## Screening crystals of space group P4/mmm for a target formation energy

Among 9 crystals of space group P4/mmm, one with a formation energy of -0.9708 eV/atom, within 0.1000 eV/atom, is sought. Calculations use vdW-DF-C09 in SIESTA 5.4.2, one candidate per run.

Earlier calculations give the mean nearest-neighbour distance for each candidate:

| candidate | mean nearest-neighbour distance (Å) |
|---|---|
| BaPd2Sb2 | 2.891 |
| ZnNiAu2 | 2.702 |
| Al3RhIr2 | 2.593 |
| Sr2ZrHfO6 | 2.225 |
| Sr2HfSnO6 | 2.211 |
| BaPd2Bi2 | 2.963 |
| BaPd2P2 | 2.643 |
| Sr2HfPbO6 | 2.239 |
| BaPd2As2 | 2.743 |

The choice is guided by earlier results for crystals of space group P4/mmm: where the mean nearest-neighbour distance is larger, the formation energy is mostly higher as well.

The search starts with BaPd2As2: formation energy is -0.7839 eV/atom. The value is too high. ZnNiAu2, whose mean nearest-neighbour distance is smaller at 2.702 Å, gives -0.1331 eV/atom. The result for ZnNiAu2 moved away from the target, against the rule of thumb. Mean nearest-neighbour distance is not the only factor. To bring the value down, Al3RhIr2 (mean nearest-neighbour distance 2.593 Å, so smaller) is tried: -0.9825 eV/atom. The target is met within the tolerance, and this crystal ends the search.